## Dependence of the lattice parameter c of PtSi (Pnma) on share of Pt replaced by Ag

At which share of Pt replaced by Ag does the lattice parameter c of PtSi (Pnma) come to 5.98 Å, within 0.01 Å? We answer this with PBE calculations in VASP 6.6.1. Calculations are available only at 0, 6.25, 12.5 and 25 %.

Starting at 6.25 %, we obtain 6.01 Å. With the value too high and only one point available, the direction is unclear. A second run at 0 % gives 5.98 Å. This result lies within the tolerance, which ends the search after two runs.